For InSe (single layer), the film height should come to 5.23 Å, within 0.02 Å. Calculations with SevenNet-0 in SevenNet determine the biaxial strain in its plane needed. Calculations are available only at the following settings: 0, +1.2, +2.4 and +4.8 %.

A first calculation at 0 % yields 5.39 Å. Starting at an extreme setting gave a value above the target. The remaining candidates therefore all lie on one side, and +2.4 % is tried next. The result is 5.29 Å. The linear estimate from the last two runs is about +3.8 %. We take +4.8 %, the nearest setting available, and obtain 5.19 Å. No available setting reaches the tolerance. The results for +2.4 % and +4.8 %, which are neighbours, lie on either side of the target of 5.23 Å. Choosing the closer one gives +4.8 % with 5.19 Å. On a straight line between them the target lies at about +3.8 %.